**The volume per atom of LiInTl2Cl6 (P-3m1) as a function of pressure**

For LiInTl2Cl6 (P-3m1), the pressure is sought at which the volume per atom comes to 24.1 Å³, with a tolerance of 0.3 Å³. Each run uses PBE as implemented in GPAW. The available runs are restricted to the settings 0, 2, 4 and 6 GPa.

At 0 GPa, the first run yields 28.5 Å³.

As the current value is too high and pressure lowers the volume per atom, the search moves to 2 GPa. The result there is 25.1 Å³.

Since the last step did not go far enough, the setting is advanced to 6 GPa, which yields 22.4 Å³.

From the last two runs, a linear estimate puts the target at approximately 3.5 GPa. The next run is therefore at 4 GPa, the nearest setting available, and gives 23.5 Å³.

Neither 2 GPa nor 4 GPa, which are neighbours among the available settings, gives a result within the tolerance, although the target of 24.1 Å³ lies between them. The nearest is 4 GPa with 23.5 Å³. Interpolating linearly, the target would be reached at about 3.2 GPa.

A record of all runs, in the sequence performed, is given in the table below.

| pressure (GPa) | volume per atom (Å³) |
|---|---|
| 0 | 28.5 |
| 2 | 25.1 |
| 6 | 22.4 |
| 4 | 23.5 |